Searching crystals that contain tin for a chosen density

We have 12 crystals that contain tin and want one with a density of 6.33 g/cm³, within 0.08 g/cm³. The density is calculated for one candidate at a time, with PBE using the unnamed plane-wave code. Each candidate's mean atomic mass is known in advance. The values are as follows.

| candidate | structure | mean atomic mass (u) |
|---|---|---|
| BeSn2 | P-3m1 | 82.14 |
| Cu5SnO2 | P-3m1 | 58.55 |
| Ga2SnO2 | I4/mmm | 58.03 |
| SnTe | CsCl type | 123.16 |
| Sn3Te | Im-3m | 120.93 |
| Mo2Sn | rutile | 103.54 |
| Zn2Sn5N | P4/mmm | 92.29 |
| Al3Sn2H3 | Pm-3m | 40.17 |
| MgSn6N | P4/mmm | 93.82 |
| SnCl | R-3m | 77.08 |
| Tl2Sn2H5 | R-3m | 72.36 |
| MgSnO4 | P4/mmm | 34.50 |

The choice is guided by earlier results for crystals that contain tin. In these, a higher mean atomic mass mostly comes with a higher density. For the first candidate, Al3Sn2H3, the density is 3.74 g/cm³. That is too low, so the next candidate should have a higher mean atomic mass: Mo2Sn, at 103.54 u. It gives 7.55 g/cm³. Joining the last two results with a straight line points to a mean atomic mass near 83.25 u. The closest remaining candidate is BeSn2, at 82.14 u, which yields 6.34 g/cm³. With this result the search ends: this crystal is the one that was looked for.